Maximum atomic spin moment of FeNi (P4/mmm) as a function of biaxial strain in the (001) plane

Calculations with PBEsol in VASP are used to locate the biaxial strain in the (001) plane at which the maximum atomic spin moment of FeNi (P4/mmm) equals 2.518 μB to within 0.008 μB. Runs are available only at -1, 0, +1 and +2 %.

We begin at +2 % and obtain 2.588 μB. The first result, obtained at the outermost setting, exceeds the target. All remaining settings therefore lie in one direction, and the next run, with 0 %, gives 2.534 μB. A linear estimate from the last two runs puts the target near −0.6 %. The closest setting available is −1 %, and it yields 2.493 μB. Neither −1 % nor 0 % gives a result within the tolerance, although the target of 2.518 μB falls between them. These are neighbouring settings, so no other choice remains. The closest result is 2.534 μB, for 0 %, and a straight line between the two points reaches the target at about −0.4 %.